## Finding the biaxial strain in its plane that gives WMoTe4 (single layer) a chosen band gap

Sought: the biaxial strain in its plane at which WMoTe4 (single layer) has a band gap of 1.00 eV, within 0.01 eV. Calculations with PBE in VASP 6.6.1. Of all settings, only 0, +0.8, +1.6 and +2.4 % can be used for runs.

Starting at 0 %, the result is 1.07 eV. +0.8 % is tried next, as the first run, made at the outermost setting, came out too high and left settings on one side only. Result: 1.00 eV. That matches 1.00 eV within tolerance, and the search stops here, after two runs.